The task is to find a minimum direct gap of 2.049 eV, within 0.040 eV, among 9 films that contain nitrogen. Candidates are calculated one at a time using PBEsol in VASP. The table lists the mean nearest-neighbour distance for each candidate, taken from earlier calculations.

| candidate | crystal structure | film | mean nearest-neighbour distance (Å) |
|---|---|---|---|
| InAlN2(010) | Pmc2_1 | 5.8 Å | 1.92 |
| In2AsN(11-20) | P3m1 | 3.9 Å | 2.18 |
| ScInN2(010) | C2/m | 6.5 Å | 2.12 |
| AlBN2(11-20) | P3m1 | 5.7 Å | 1.55 |
| GaN(001) | – | 8 Å, Ga at the surface | 2.09 |
| Zr2N2O(001) | Pnma | 4.2 Å | 1.97 |
| AlN(11-20) | P6_3/mmc | 13.2 Å | 1.89 |
| ScAlGaN3(010) | Imm2 | 4.3 Å | 2.07 |
| Sc2AlIn2N5(010) | Imm2 | 9.1 Å | 2.17 |

In earlier results for films that contain nitrogen, the mean nearest-neighbour distance and the minimum direct gap mostly moved in opposite directions, with a larger mean nearest-neighbour distance matching a smaller minimum direct gap. This informs which candidate comes next. The first candidate is ScAlGaN3(010), and its minimum direct gap comes out as 2.003 eV. Too low. The next choice is Zr2N2O(001), whose mean nearest-neighbour distance of 1.97 Å is smaller, and its result is 1.134 eV. The result for Zr2N2O(001) moved away from the target, against the rule of thumb, so the mean nearest-neighbour distance is not all that counts. The search continues. To raise the value, the next candidate has a smaller mean nearest-neighbour distance. This is AlBN2(11-20) at 1.55 Å, giving 2.335 eV. To bring the value down, the next candidate has a larger mean nearest-neighbour distance. This is AlN(11-20) at 1.89 Å, giving 2.068 eV. That meets the target of 2.049 eV within the tolerance. The search ends here, after four runs.